**La2O3 (P-3m1): biaxial strain in the (10-10) plane required for a specified maximum zone-centre phonon frequency without LO shift**

The maximum zone-centre phonon frequency without LO shift of La2O3 (P-3m1) depends on the biaxial strain in the (10-10) plane, and LDA runs in VASP are used to find where it reaches 443.4 cm⁻¹, within 0.6 cm⁻¹. The set of permitted settings is limited to -2.4, -1.2, 0, +1.2 and +2.4 %.

Starting at 0 %, the run returns 448.2 cm⁻¹.

Too high, but a single run cannot show which way to move. The second run, at +2.4 %, yields 443.4 cm⁻¹. This is within the tolerance of the target, and the search ends after two runs.